**KSrCO3F (P-6m2): search over biaxial strain in the (0001) plane for a target density**

Calculations with PET-OMAD-S in UPET 0.3.1 were used to find the biaxial strain in the (0001) plane that brought the density of KSrCO3F (P-6m2) to 3.178 g/cm³, within 0.008 g/cm³. Settings available for the runs: -3, -2, -1 and 0 %. Nothing in between could be run.

The first run, at 0 %, gave 3.072 g/cm³. Result too low. Because stretching a crystal usually lowers its density, the search moved to -2 %, which returned 3.175 g/cm³. The search ended here, since the result was inside the tolerance. Total: two runs.